Finding a crystal with a chosen maximum atomic spin moment among crystals of space group P4/nmm that contain bismuth

Using PBEsol in VASP 6.6.1, we calculate the maximum atomic spin moment of 8 crystals of space group P4/nmm that contain bismuth, one at a time, until we find one at 3.7 μB within 0.1 μB.

Earlier calculations give us a starting point: the volume per atom of each candidate, shown in the table below.

\begin{tabular}{lr}
\hline
candidate & volume per atom (Å³) \\
\hline
SmBiTe & 30.208 \\
LaFeBiO & 20.313 \\
MgMnBi2 & 23.731 \\
CeBiS2O & 20.952 \\
KMnBi & 29.440 \\
SrMnBi2 & 28.376 \\
RbMnBi & 32.682 \\
Na2NdBiSb & 29.191 \\
\hline
\end{tabular}

For crystals of space group P4/nmm that contain bismuth, earlier results point to a simple trend: the volume per atom and the maximum atomic spin moment tend to rise together, so a larger volume per atom mostly means a larger maximum atomic spin moment. That trend guides our choice.

The search opens with CeBiS2O, whose calculated maximum atomic spin moment is 0.7 μB. Too low. The next candidate should have a larger volume per atom, so we pick SmBiTe, with 30.208 Å³, and get 5.4 μB. We are too high, which points to a crystal with a smaller volume per atom. With 23.731 Å³, MgMnBi2 fits, and it gives 3.4 μB. The result is below the target. We therefore move to a larger volume per atom and try SrMnBi2 (28.376 Å³), which gives 3.7 μB. That makes this crystal the one we wanted, and the search is done.